### Search among crystals that contain scandium for a specified effective hole mass

Target: an effective hole mass of 0.788 mₑ, within 0.040 mₑ, among 14 crystals that contain scandium. Each candidate is calculated in turn with r2SCAN+rVV10 in VASP. Relaxation of the crystal structures had been carried out with r2SCAN beforehand.

For each candidate, the band gap is already known from earlier calculations:

| candidate | structure | band gap (eV) |
|---|---|---|
| Sc6Al3Ga2InN12 | P-1 | 1.7 |
| La2ScAlO6 | P4/mmm | 3.4 |
| YSc2In2N5 | Cmcm | 1.3 |
| Sc6Al3GaIn2N12 | P-1 | 1.7 |
| ScAlIn2N4 | I-4m2 | 1.3 |
| ScInO3 | R32 | 3.5 |
| La2ScAlO6 | C2/m | 4.5 |
| YSc6InN8 | C2/m | 0.8 |
| YSc2AlN4 | Cm | 0.8 |
| ScInN2 | P3m1 | 1.1 |
| Sc2TaNbN4O2 | Amm2 | 1.6 |
| Sc5Al3N8 | R-3m | 0.8 |
| LaScAl2O6 | P-3m1 | 4.0 |
| Sr2ScTaO6 | P4/mmm | 1.7 |

Guided by earlier results for crystals that contain scandium, where a larger band gap mostly came with a larger effective hole mass, the search picks candidates accordingly.

1. YSc6InN8 was calculated first and gives 0.402 mₑ.
2. Next, Sc6Al3Ga2InN12, picked for its larger band gap of 1.7 eV because the last value was too low. It returns 0.647 mₑ.
3. That is too low, so a crystal with a larger band gap is next: ScInO3, with a band gap of 3.5 eV. It gives 1.430 mₑ.
4. Next, La2ScAlO6 (P4/mmm), picked for its smaller band gap of 3.4 eV because the last value was too high. It returns 0.766 mₑ.

Target of 0.788 mₑ met. This crystal is the one the search was after.